Crystals that contain zinc screened for a target minimum direct gap

This memo describes a search among 10 crystals that contain zinc for a crystal whose minimum direct gap is 1.163 eV, within 0.100 eV. Each candidate is calculated in turn with PBEsol in the unnamed code.

Previous calculations provide the formation energy for all candidates, summarised here.

| candidate | formation energy (eV/atom) |
|---|---|
| ZnCu2SiSeS3 (Cm) | −0.5390 |
| Zn3CdSe2S2 (P3m1) | −0.6918 |
| ZnCu2SiSe2S2 (C2) | −0.4851 |
| Mg3ZnO4 (Pm-3m) | −2.4220 |
| ZnBeS2 (Pmc2_1) | −0.9492 |
| Zn5TeSe4 (I-4m2) | −0.6024 |
| Zn2Cd5Se6S (R3m) | −0.5888 |
| CaMg2ZnCd2O6 (Cm) | −1.9206 |
| SrZnSn2O6 (R3) | −1.9132 |
| ScZnCuSe3 (Cm) | −0.8256 |

Among crystals that contain zinc, a higher formation energy has mostly gone together with a smaller minimum direct gap in earlier results, and the search uses this to choose the next candidate. The first candidate is ZnCu2SiSeS3, and its minimum direct gap comes out at 1.011 eV. This is too low, so the next candidate has a lower formation energy: Zn3CdSe2S2, whose formation energy is −0.6918 eV/atom. It gives 1.242 eV. With this result, the search for a crystal near 1.163 eV is complete.